**Target shortest interatomic distance for BN (zinc blende): search over biaxial strain in the plane normal to [001]**

The aim is to find the biaxial strain in the plane normal to [001] at which the shortest interatomic distance of BN (zinc blende) reaches 1.536 Å, within 0.001 Å. This is determined by calculations with LDA in the unnamed plane-wave code. Calculations are available only at the following settings: -2, -1.5, -0.5 and 0 %.

At 0 %, the first run yields 1.550 Å.

It is known that stretching a crystal usually moves its atoms apart. As the value was too high, the search moved to −1.5 %, and the result was 1.539 Å.

Linear estimation from the last two runs places the target near −1.91 %. The closest available setting, −2 %, gives 1.535 Å.

This meets the target within the tolerance. In total, three runs were needed.